Goal: find which of 9 crystals that contain boron has a formation energy of -0.442 eV/atom, within 0.040 eV/atom. The formation energy is calculated for one candidate at a time with PBE in SIESTA.

The candidates, with volume per atom as known from earlier calculations:

```
candidate  structure  volume per atom (Å³)
B2SbN            R3m                 12.44
ScBN2            R3m                 10.14
ZrTi2B6         R-3m                  9.24
HfTiBC        Pmc2_1                 11.26
BP          wurtzite                 12.02
AlB3P2N2        P3m1                 10.38
YAl2BSb4        P3m1                 29.92
ScB2          P6/mmm                 10.05
Sc3InB         Pm-3m                 20.69
```

In crystals that contain boron, volume per atom is a useful guide, since earlier results mostly pair a larger volume per atom with a higher formation energy.

The first candidate is YAl2BSb4. Its formation energy comes out as 0.059 eV/atom. Since the value is too high, Sc3InB is tried next for its smaller volume per atom of 20.69 Å³. It gives -0.433 eV/atom. Found after two runs: this crystal is within the tolerance of the target value.